**Screening crystals of space group P6_3/mmc for a given Debye temperature**

The question is which of 14 crystals of space group P6_3/mmc has a Debye temperature within 10.00 K of 385.91 K. PBEsol calculations in Quantum ESPRESSO are done for one candidate at a time.

From earlier calculations, the mean nearest-neighbour distance of each candidate is known. The values are given in the following table.

| candidate | mean nearest-neighbour distance (Å) |
|---|---|
| BaAuSb | 3.025 |
| HfAlPd2 | 2.624 |
| Li3As | 2.529 |
| LiTaO2 | 2.108 |
| Nb2SiAs | 2.534 |
| ZrOs2 | 2.696 |
| BaLiP | 2.841 |
| AlInS3 | 2.415 |
| NaAuSe | 2.771 |
| Na3As | 2.940 |
| LiNbS2 | 2.489 |
| LiTaSe2 | 2.606 |
| ZrAs | 2.680 |
| Pt | 2.748 |

The choice was guided by earlier results for crystals of space group P6_3/mmc, in which a larger mean nearest-neighbour distance mostly comes with a lower Debye temperature.

The first candidate is Nb2SiAs, with a Debye temperature of 448.03 K. The result is too high, so a crystal with a larger mean nearest-neighbour distance is chosen next: ZrAs, with 2.680 Å. It gives 390.13 K. With this result the search is complete: this crystal is the one required.